### A target effective electron mass among crystals that contain arsenic

The goal is to find, among 10 crystals that contain arsenic, a crystal whose effective electron mass is 0.7 mₑ to within 0.1 mₑ. The effective electron mass was computed with PBE in GPAW, candidate by candidate. The structures themselves come from an earlier relaxation with r2SCAN, not with the method used here.

Here is the band gap for each candidate, taken from earlier calculations:

```json
[
  {"candidate": "In7As2P5", "structure": "C2", "band gap (eV)": 0.311},
  {"candidate": "Al3Ga2Sb4As", "structure": "Cm", "band gap (eV)": 0.576},
  {"candidate": "Al3Sb2As", "structure": "I-4m2", "band gap (eV)": 0.942},
  {"candidate": "AlAs", "structure": "zinc blende", "band gap (eV)": 1.481},
  {"candidate": "As2Se3", "structure": "Pnma", "band gap (eV)": 0.566},
  {"candidate": "Tl3AsSe2S", "structure": "Cm", "band gap (eV)": 0.700},
  {"candidate": "Li2AsPS6", "structure": "Cm", "band gap (eV)": 1.442},
  {"candidate": "PbSbAsO6", "structure": "P312", "band gap (eV)": 2.153},
  {"candidate": "Pb3As2O8", "structure": "C2", "band gap (eV)": 3.439},
  {"candidate": "Tl3AsS3", "structure": "R3m", "band gap (eV)": 1.074}
]
```

Among crystals that contain arsenic, the earlier data show band gap and effective electron mass mostly rising together: a larger band gap usually means a larger effective electron mass. The choice of candidates follows that.

1. Starting with Al3Ga2Sb4As, the calculated effective electron mass is 0.1 mₑ.
2. Too low means going to a larger band gap. For Li2AsPS6 (band gap 1.442 eV) the result is 2.2 mₑ.
3. A straight-line fit to the last two points suggests a band gap of about 0.823 eV. That makes Al3Sb2As (0.942 eV) the best remaining pick, and it comes out at 0.1 mₑ.
4. The linear estimate from the last two results is a band gap of about 1.085 eV. Tl3AsS3 comes closest among those left, with 1.074 eV, and gives 0.4 mₑ.

After four runs, I have to report that the search came up empty. The results and the search rule both point to a band gap somewhere between 1.074 eV and 1.442 eV, and there's no untried candidate in that interval. Tl3AsS3's value of 0.4 mₑ was the nearest we got.